We determine the strain along [001] under uniaxial stress at which GaSb (zinc blende) attains a volume per atom of 28.40 Å³ to within 0.02 Å³, using PBEsol in VASP 6.6.1. Only the settings -1.6, -0.8, 0, +0.8 and +1.6 % are admissible for the calculations.

Starting from -0.8 %, the calculation gives 28.46 Å³.

The value obtained so far is too high. It is known that stretching a crystal usually gives it more volume, so the search moves to -1.6 % and obtains 28.40 Å³.

No further adjustment is required, as this result meets the tolerance.